The aim is to find the biaxial strain in the (010) plane at which the volume per atom of GeBiSbTe4 (C2/m) reaches 30.65 Å³, within 0.04 Å³. This is determined by calculations with r2SCAN in VASP. Runs can be performed at -1, -0.5, 0, +0.5 and +1 %, and at no other setting.

A first calculation at −1 % gives 30.41 Å³. It is known that stretching a crystal usually gives it more volume. As the value was too low, the search moved to 0 %, and the result was 30.76 Å³.

The linear estimate from the last two runs is about −0.31 %. The run is made at −0.5 %, the nearest available setting, and gives 30.58 Å³. The target of 30.65 Å³ falls between the results for −0.5 % and 0 %, which are neighbouring settings. Both results miss it by more than the tolerance. The nearest is −0.5 %, which gives 30.58 Å³. On a straight line between the two, the target corresponds to roughly −0.31 %.